Selecting one of the crystals that contain palladium by its net spin moment per atom

The question is which of 9 crystals that contain palladium has a net spin moment per atom of 1.179 μB, within 0.030 μB. I calculate the net spin moment per atom with PBEsol in Quantum ESPRESSO, one candidate at a time. Earlier calculations give the density of states near the Fermi level for each candidate, as follows.

| candidate | structure | DOS within 0.2 eV of the Fermi level (states/eV per atom) |
|---|---|---|
| ZnCo3Au3Pd | P4mm | 1.02 |
| FeNi2Pd | R3m | 1.21 |
| FeNiPdPt | R3m | 0.97 |
| Ni3Pd2Pt3 | Pmmm | 1.63 |
| Mn2NiPdSb2 | R3m | 0.27 |
| Fe2Co2Ni3Pd | Pmm2 | 0.73 |
| Ni4Pd | C2/m | 1.65 |
| Fe2Ni3PdPt2 | Pmm2 | 0.82 |
| FeNiPd | Imm2 | 0.72 |

Earlier results for crystals that contain palladium show that those with a higher density of states near the Fermi level mostly have a smaller net spin moment per atom. This relation guides the choice among the candidates. The first calculation, for FeNiPdPt, gives a net spin moment per atom of 1.019 μB. Since the result is below the target, I picked a crystal with a lower density of states near the Fermi level: Fe2Co2Ni3Pd, at 0.73 states/eV per atom. It gives 1.404 μB. A straight line through the last two results puts the target at a density of states near the Fermi level of about 0.87 states/eV per atom. Of the remaining candidates, Fe2Ni3PdPt2 comes nearest (0.82 states/eV per atom), and it gives 1.188 μB. That is within tolerance of the target, so this is the crystal the search was for.